I searched for the strain along [110] under uniaxial stress that gave SiC (zinc blende) a minimum direct gap of 5.297 eV within 0.030 eV, calculating each setting with GLLB-SC in GPAW 26.7.0. Before these runs, the structures had already been relaxed with PBEsol. Only the settings 0, +1, +2 and +3 % were available for runs, so I could not check anything in between.

I started at 0 %, which gave 5.607 eV. The result from the first run, made at an end setting, was too high. Because no setting existed past that end, the search could only continue in one direction, and +1 % gave 5.489 eV. A straight line through the last two runs reached the target at about +2.6 %. The nearest available setting was +3 %, which gave 5.238 eV. The target was bracketed by the runs at +1 % and +3 %. A run at +2 %, between those, gave 5.365 eV. The search ended without a match. 5.297 eV lay between the results for the neighbouring settings +2 % and +3 %, yet both missed it by more than the tolerance. I reported +3 %, which gave 5.238 eV, as the closest. Linear interpolation between the two put the target at roughly +2.5 %.